We wanted to find the pressure at which the volume per atom of Nb3CrMoN5 (P3m1) came to 10.09 Å³, within 0.02 Å³, and answered this with PET-MAD-S 1.6 calculations in UPET 0.3.1. The available settings were 0, 3, 6 and 9 GPa, and no calculations were made between or beyond them.

Starting at 0 GPa, we found 10.22 Å³.
At this stage the value was too high. It is known that pressure lowers the volume per atom. The search therefore continued with 3 GPa, and the result was 10.10 Å³.
This fell within the tolerance, so the search was complete after two runs.